# Screening crystals of space group P-3m1 that contain tellurium for a given lattice parameter a

The aim is to find, among 8 crystals of space group P-3m1 that contain tellurium, one whose lattice parameter a equals 4.379 Å within 0.020 Å. Candidates are calculated one at a time with AM05, using SIESTA 5.4.2. The mean atomic mass, known beforehand for all candidates, is given in the table below.

| candidate | mean atomic mass (u) |
|---|---|
| Pb3Te2Se | 159 |
| Sn3Te2Se | 115 |
| Mg2ZnTe3 | 83 |
| Hg3Te2Se | 156 |
| Ni4Te3Se | 87 |
| Zn3Te2Se | 88 |
| CoNiTe4 | 105 |
| Mg3Te2Se | 68 |

Earlier results for crystals of space group P-3m1 that contain tellurium show that those with a higher mean atomic mass mostly have a larger lattice parameter a. This guides the choice of candidates.

Zn3Te2Se is calculated first and gives a lattice parameter a of 3.883 Å. Being below the target, the result calls for a higher mean atomic mass. The next candidate, Hg3Te2Se at 156 u, gives 4.158 Å. To raise the result, we select Pb3Te2Se, with a higher mean atomic mass of 159 u. Its value is 4.505 Å. The search ended without a match. The results so far and the rule that guided the search place the wanted crystal at a mean atomic mass between 156 u and 159 u, but none of the untried candidates falls in that range. The closest value came from Pb3Te2Se, at 4.505 Å.